**Setting biaxial strain in the (001) plane so that GaAlN2 (P4/mmm) has the wanted strain normal to the plane**

Search over biaxial strain in the (001) plane for GaAlN2 (P4/mmm): the strain normal to the plane should come to -2.162 % within 0.200 %. Calculations: PET-OMat-S, UPET. Only the settings -2.4, -1.2, +1.2 and +2.4 % are open for runs.

The first run, at -2.4 %, gives 2.273 %. Current value: too high. It is known that a crystal that is stretched in a plane usually gets thinner across it. This points to +1.2 % as the next setting, and it gives -1.040 %. A straight line through the last two runs reaches the target at about +2.4 %. Nearest available setting: +2.4 %, giving -2.024 %. That lies close enough to the target of -2.162 %, and the search stops here after three runs.

The runs described so far, in the order they were made:

| strain (%) | normal strain (%) |
|---|---|
| -2.4 | 2.273 |
| 1.2 | -1.040 |
| 2.4 | -2.024 |